**Finding the biaxial strain in the (100) plane that gives SrCaGa2H2F8 (I4/mmm) a chosen minimum direct gap**

PBEsol calculations in GPAW are used to find the biaxial strain in the (100) plane at which the minimum direct gap of SrCaGa2H2F8 (I4/mmm) equals 4.760 eV to within 0.020 eV. Runs are available at -2, -1, 0, +1 and +2 % and at no other settings.

A first calculation at +1 % returns 4.561 eV.

The value lies below the target. One point does not show the direction of change, so we try +2 % next and get 4.477 eV.

From the last two results, a linear estimate places the target at roughly −1.4 %. The run at −1 %, the nearest available setting, yields 4.764 eV.

With this result inside the tolerance, we stop after three runs.

All runs discussed so far are collected in the following table, in the order they were carried out.

```
strain (%)  minimum direct gap (eV)
1                             4.561
2                             4.477
−1                            4.764
```